At what strain along [0001] under uniaxial stress does Si6Ge9Sn (P3m1) attain a mean nearest-neighbour distance of 2.454 Å, to within 0.001 Å? Calculations with PBE in CP2K 2026.2 are used to answer this. Within this study, a crystal can be evaluated at -0.5, 0, +0.5 and +1 % only.

The initial setting is 0 %. This gives 2.450 Å. So far the value is too low. It is known that stretching a crystal usually moves its atoms apart. The search therefore moves to +1 %, and the result is 2.457 Å. A linear estimate from the two latest runs gives approximately +0.57 %. The nearest available setting is +0.5 %, where the result is 2.454 Å. With this result inside the tolerance, the search is complete after three runs.

The following table summarises all runs in the sequence in which they were performed.

| strain (%) | mean nearest-neighbour distance (Å) |
|---|---|
| 0 | 2.450 |
| 1 | 2.457 |
| 0.5 | 2.454 |